Required pressure for a target band gap in Mg4As2O9 (P-3)

For Mg4As2O9 (P-3), which pressure gives a band gap of 2.760 eV within 0.020 eV? Calculations with HSE03 in the unnamed code answer this. All geometries come from a prior relaxation with PBE. The calculations cover 0, 2, 4, 6 and 8 GPa. No other settings are available.

Run 1 at 0 GPa gives 2.707 eV.

Too low on the first run, which used an end setting. The remaining settings all lie on one side. Next: 2 GPa. Result: 2.805 eV. The target 2.760 eV sits between the results for 0 GPa and 2 GPa. These settings are neighbours, and no setting lies between them. Neither result is within the tolerance. Best result: 2.805 eV, from 2 GPa. Estimated crossing point on a straight line: about 1.1 GPa.